r2SCAN calculations in VASP locate the pressure that gives TiWO5 (I4mm) a band gap of 1.100 eV, within 0.010 eV. The structures are relaxed with PBE first and then used as they are. We can run calculations only at 0, 3, 6, 9 and 12 GPa.

A first calculation at 0 GPa returns 0.990 eV. The first run takes the outermost setting and undershoots the target. With settings available on one side only, 6 GPa comes next and produces 1.106 eV. This lies within the tolerance around the target of 1.100 eV, so the search stops after two runs.